# Finding the number of layers that gives HgI2 (P4_2/nmc) a chosen ionisation energy

The aim here is to find the number of layers that gives HgI2 (P4_2/nmc) an ionisation energy of 6.103 eV, within 0.009 eV. All runs use PBE+D3(BJ), in Quantum ESPRESSO. The available runs are limited to 1, 2, 3 and 5 layers.

At 3 layers, the first run gives 5.953 eV.

The value is too low. The direction is not yet known. A second run at 1 layer gives 6.108 eV.

With this, the target is reached. Two runs were needed in total.